We search 10 crystals that contain selenium for a minimum direct gap of 1.377 eV, within 0.040 eV, calculating one candidate at a time with SCAN in VASP. The structures come from an earlier relaxation with r2SCAN. For each candidate, the table gives the known mean atomic mass.

| candidate | mean atomic mass (u) |
|---|---|
| MgZn2Te2Se (Cm) | 81.54 |
| Cd7Te5SeS (Cm) | 109.71 |
| Zr3TiSe8 (Pmm2) | 79.44 |
| Zr3TiSe2O6 (Pm) | 47.96 |
| MgSn2Pb3Se6 (P3m1) | 113.10 |
| TlSe (I4/mcm) | 141.68 |
| Sb2Se3 (Pnma) | 96.09 |
| Cd3SeS2 (Imm2) | 80.05 |
| Ta3VSe10 (Amm2) | 98.82 |
| LiInSe2 (I4/mcm) | 69.93 |

For crystals that contain selenium, earlier results link a higher mean atomic mass to a smaller minimum direct gap in most cases. We let this steer the search. The first candidate is Cd7Te5SeS. It gives 0.750 eV. The result falls short, so we pick Zr3TiSe8, whose mean atomic mass is lower at 79.44 u. We obtain 0.893 eV. Since the value lies below the target, we move to a lower mean atomic mass and take Zr3TiSe2O6, at 47.96 u. It yields 1.401 eV. This crystal meets the requirement, and we end the search.